The aim is to find the thickness of a film with (010) faces at which Mg2SeS (Pmmn) attains a minimum direct gap of 3.433 eV, to within 0.020 eV. Calculations with HSE06 in VASP 6.6.1 provide the answer. All calculations start from structures that PBEsol had already relaxed. Only the settings 5.3, 10.6, 16 and 21.3 Å enter the calculations, so the answer must come from among them.

A first run at 21.3 Å returns 3.122 eV. The initial run, at the extreme setting, undershoots. Since nothing lies further out, the search continues inward with 16 Å, which returns 3.220 eV. The last step helps but does not reach the target. Moving on to 5.3 Å yields 3.469 eV. The results at 5.3 Å and 16 Å fall on either side of the target. A run at 10.6 Å, in between, gives 3.429 eV. This is within the tolerance of the target value, so the search ends.